## The density of GeC (R-3m) and the biaxial strain in the (0001) plane needed to reach a given value

We now ask at which biaxial strain in the (0001) plane the density of GeC (R-3m) reaches 5.81 g/cm³, to within 0.02 g/cm³, and we answer this with calculations using PBEsol in GPAW 26.7.0. Here the choice is limited: a run can be performed at -2.4, -1.2, 0, +1.2 and +2.4 %, and at no other setting.

The first run, at +2.4 %, gives 5.46 g/cm³. So far the result is too low. Physics tells us that stretching a crystal usually lowers its density, and following that hint we move to 0 %, where the value comes out at 5.70 g/cm³. If we draw a straight line through the last two results, it meets the target at roughly -1.1 %. We therefore run at -1.2 %, the closest setting available, and obtain 5.82 g/cm³. That falls within the tolerance, so no further runs are needed, and the search is complete after three runs.